### Search over pressure for a wanted mean nearest-neighbour distance in TiNb4N5 (C2/m)

For TiNb4N5 (C2/m), find the pressure that gives a mean nearest-neighbour distance of 2.1331 Å, within 0.0010 Å. Method PBEsol, program SIESTA 5.4.2. Choice of setting is restricted to 0, 3, 6 and 12 GPa.

Start at 0 GPa, giving 2.1464 Å.
Pressure usually brings the atoms closer together. With the value too high, this points to 3 GPa, which gives 2.1397 Å.
By a linear estimate the target lies at about 6.0 GPa. Next run at 6 GPa, the nearest setting: 2.1334 Å.
This is within tolerance, and the search ends after three runs.